Target: mean nearest-neighbour distance of KLaZr2O6 (Pmm2) equal to 2.1830 Å (tolerance 0.0007 Å). Varied: pressure. Method: PBE, CP2K 2026.2. The permitted settings are 0, 2, 4, 6 and 8 GPa. No other values can be requested.

Starting value: 2.1961 Å at 0 GPa. Value so far: too high. Physically, pressure usually brings the atoms closer together. The search therefore moves to 4 GPa, with the result 2.1896 Å.

The last two runs, joined by a straight line, give an estimate of 8.1 GPa. At 8 GPa, the nearest setting available, the result is 2.1829 Å. That lies within the tolerance, so no further runs are made.